How the biaxial strain in the (001) plane controls the band gap of TaNbO5 (Pm)

The task is to find the biaxial strain in the (001) plane that brings the band gap of TaNbO5 (Pm) to 2.00 eV, within 0.02 eV. Each run is a calculation with r2SCAN in GPAW. The choice of setting is limited. A run can be made at 0, +0.8, +1.6 and +2.4 % only.

A first calculation at 0 % yields 2.18 eV.
The value from the first run is too high. That run used the outermost setting, so nothing lies further in that direction. We therefore turn to +0.8 %, and obtain 2.01 eV.
That value falls within the tolerance, and the search stops here.